Sought is a crystal among 10 films that contain sulfur whose electron affinity lies within 0.05 eV of 3.26 eV. Calculations use PBEsol in the unnamed plane-wave code, one candidate after another.

For each candidate, earlier calculations provide the band gap:

```
candidate          crystal structure                    film  band gap (eV)
Cd5SeS4(11-20)                   R3m                   8.3 Å          1.592
Pb2SeS(110)                     P4mm                  15.3 Å          0.556
Zn2BeSe2S(11-20)                P3m1                   9.5 Å          2.239
Sn3Te2S(10-10)                 P-3m1                   7.5 Å          0.474
Mg5Zn5Te6S4(110)                   –  11 Å, S at the surface          1.510
Hg3SeS2(010)                      Cm                   6.3 Å          0.815
Zn2CdSe2S(11-20)                P3m1                   6.0 Å          1.853
Mg2Zn2SeS3(11-20)               P3m1                   3.9 Å          3.042
Cd2SeS(110)                    I-42d                   6.3 Å          1.606
Pb5TeSeS3(11-20)                 R3m                   4.3 Å          1.547
```

For films that contain sulfur, earlier results suggest that a larger band gap mostly comes with a smaller electron affinity. The candidates are picked with this in mind.

The search begins with Sn3Te2S(10-10), which gives 4.45 eV.

Too high. Next is Zn2BeSe2S(11-20), chosen for its larger band gap of 2.239 eV, and it gives 3.53 eV.

A straight line through the last two results puts the target at a band gap of about 2.757 eV. Of the crystals left, Mg2Zn2SeS3(11-20) comes nearest (3.042 eV) and gives 3.22 eV.

That matches the target of 3.26 eV, and the search stops after three runs.